For CuBiTe2 (R3m), the pressure giving a Fermi velocity of 3.99 ×10⁵ m/s within 0.05 ×10⁵ m/s is located by calculations with PBE in GPAW. Runs can be performed at 0, 1, 2 and 3 GPa, and at no other setting.

At 3 GPa, the first run yields 4.29 ×10⁵ m/s. The first run used the extreme setting at one end of the available range, and its value was already too high. Only settings on one side of it could therefore bring the value down, and the next run used 1 GPa, which gave 3.70 ×10⁵ m/s. Linear estimation from the last two runs places the target near 2.0 GPa. The closest available setting, 2 GPa, gives 3.99 ×10⁵ m/s. The result agrees with the target of 3.99 ×10⁵ m/s within the tolerance, so no further runs were made.